## Which biaxial strain in the (010) plane gives the target band gap for MgZnO2 (Cm)

The question was at which biaxial strain in the (010) plane the band gap of MgZnO2 (Cm) reached 1.656 eV, within 0.010 eV. I answered it with calculations using PBEsol in Quantum ESPRESSO 7.5. The calculations could only be run at -1, 0, +1 and +2 %.

The first run, at 0 %, gave 1.721 eV. The value was above the target, but a single run gave no direction, so I tried -1 % as well. That gave 1.790 eV. The last two runs, joined by a straight line, pointed to about +0.9 %. The closest setting I could use was +1 %, and it gave 1.651 eV. That matched the target of 1.656 eV within the tolerance, so I stopped.

All runs mentioned so far are collected below in the order they were carried out.

| strain (%) | band gap (eV) |
|---|---|
| 0 | 1.721 |
| -1 | 1.790 |
| 1 | 1.651 |